This search looks for the strain along [0001] under uniaxial stress that gives Mo2SeS3 (P3m1) a density of 5.84 g/cm³ ± 0.01 g/cm³. The runs are made with PBE+D3(BJ) in VASP. Results can be obtained at -3, -2, -1 and 0 % only.

At −2 %, the first calculation gives 5.80 g/cm³. So far the value is too low. It is known that stretching a crystal usually lowers its density. This points to −3 % as the next setting. The result is 5.85 g/cm³. This lies within the tolerance. The search ends after two runs.